Here's a search through 11 crystals that contain rubidium for a Young's modulus of 59 GPa (tolerance 3 GPa). Each Young's modulus is a MACE-MPA-0 calculation in MACE 0.3.16, done one candidate at a time.

From earlier calculations we already know the formation energy of every candidate:

```
candidate            formation energy (eV/atom)
RbK3Sn2I12 (P1)                           −1.03
RbSn2As3O12 (R-3)                         −1.61
CsRbAl2As2O7 (Imm2)                       −2.27
Rb4AuIrC4 (P-3m1)                          0.03
RbMg2AsSe (I-4m2)                         −0.78
Rb2Y2S3O (Pm)                             −2.05
RbScHf2O6 (P4/mmm)                        −3.17
CsRb5Au2Ge8 (Pmm2)                        −0.26
Cs3RbPb4Br12 (Pm)                         −1.47
Rb2KTa2NbO9 (P3m1)                        −2.68
CsRbI2 (R-3m)                             −1.66
```

The earlier results for crystals that contain rubidium point to a trend: a higher formation energy mostly goes along with a lower Young's modulus. That's what guides the choice here.

The first calculation is for Rb4AuIrC4. It gives 41 GPa. Too low means going to a lower formation energy. For CsRb5Au2Ge8 (formation energy −0.26 eV/atom) the result is 23 GPa. CsRb5Au2Ge8 went in the opposite direction to what the formation energy suggested, so the formation energy is only a rough guide. Since the result is below the target, I picked a crystal with a lower formation energy, RbK3Sn2I12 with −1.03 eV/atom, and got 7 GPa. RbK3Sn2I12 went in the opposite direction to what the formation energy suggested, so the formation energy is only a rough guide. Since the result is below the target, I picked a crystal with a lower formation energy, Rb2Y2S3O with −2.05 eV/atom, and got 59 GPa. This one meets the target of 59 GPa, so the search ends here after four runs.